## Finding the strain along [110] under uniaxial stress that gives ZrSnO3 (P4mm) a target volume per atom

For ZrSnO3 (P4mm), I want the strain along [110] under uniaxial stress that puts the volume per atom at 14.910 Å³, within 0.005 Å³. The runs use MACE-MPA-0+D3(BJ) in MACE 0.3.16. I can give results for -1, -0.5, 0, +0.5 and +1 % only, since these are the settings at which runs are possible.

Starting at +1 %, I get 14.962 Å³. The last result was too high. Since stretching a crystal usually gives it more volume, the target lies toward 0 %, and that run gave 14.908 Å³.

That is close enough to the target of 14.910 Å³, and the search ends here. An interpolation between runs puts exactly 14.910 Å³ at about +0.037 %.